Finding the biaxial strain in the (001) plane that gives Al2Ni3Pt3 (Pmmm) the wanted volume per atom

To find the biaxial strain in the (001) plane for which the volume per atom of Al2Ni3Pt3 (Pmmm) equals 13.51 Å³ within 0.01 Å³, we run a series of PBE calculations in VASP 6.6.1. The choice is restricted to the settings 0, +0.8, +1.6 and +2.4 %, since runs are possible at these values only.

The first run, at 0 %, gives 13.27 Å³. It is well established that stretching a crystal usually gives it more volume. With the current value too low, the sensible next choice is +0.8 %, and it yields 13.35 Å³. A linear estimate through the two most recent results points to about +2.40 %. At +2.4 %, the nearest setting available, we get 13.51 Å³. Since this lies within the tolerance, no further runs are needed.